This memo tracks a search through 14 crystals of space group F-43m for a formation energy of -0.484 eV/atom, within 0.080 eV/atom. Each candidate is run separately with PBE+D3(BJ) in VASP. We already have the mean nearest-neighbour distance of every candidate from earlier calculations. The table sums it up.

```
candidate    mean nearest-neighbour distance (Å)
HgSO4                                       1.60
Mg4SiSnO8                                   1.88
Zn2CdPb                                     3.03
Li2AuGe                                     2.65
BeSO4                                       1.49
Li2AuBi                                     2.89
CdAg2Pb                                     3.02
Mg2CdPb                                     3.14
Na2CdPb                                     3.17
CsRbInAuCl6                                 2.80
LiAlAuPb                                    2.96
CsRbInAgCl6                                 2.79
CuSO4                                       1.55
Li2AuSn                                     2.78
```

Within crystals of space group F-43m, the formation energy is mostly higher when the mean nearest-neighbour distance is larger, based on earlier results. We lean on that here.

First up is CsRbInAuCl6, with a formation energy of -1.364 eV/atom. We fell short, so the next pick has a larger mean nearest-neighbour distance. That is Mg2CdPb, with 3.14 Å, giving 0.042 eV/atom. Linear estimate from the last two results: a mean nearest-neighbour distance of about 3.01 Å. Among the candidates left, CdAg2Pb is closest (3.02 Å) and gives 0.132 eV/atom. Against the rule of thumb, CdAg2Pb ends up further from the target. Mean nearest-neighbour distance is only part of the picture, so the search goes on. Since the value is too high, we try Li2AuBi, which has a smaller mean nearest-neighbour distance of 2.89 Å. Result: -0.473 eV/atom. So this is the one, and the search ends here.